Target: a density of 10.207 g/cm³ for CoPd (WC type), with a tolerance of 0.009 g/cm³. We vary the strain along [0001] under uniaxial stress and calculate each case with MACE-MPA-0 in MACE 0.3.16. The available runs are at -1.5, -0.75, 0, +0.75 and +1.5 % only.

The first run, at +1.5 %, gives 10.120 g/cm³.

The value so far is too low. Since stretching a crystal usually lowers its density, the next setting to try is +0.75 %, and it gives 10.166 g/cm³.

A linear estimate through the last two runs points to about +0.08 %. We run the nearest setting, 0 %, and obtain 10.210 g/cm³.

That is inside the tolerance. No further runs are needed.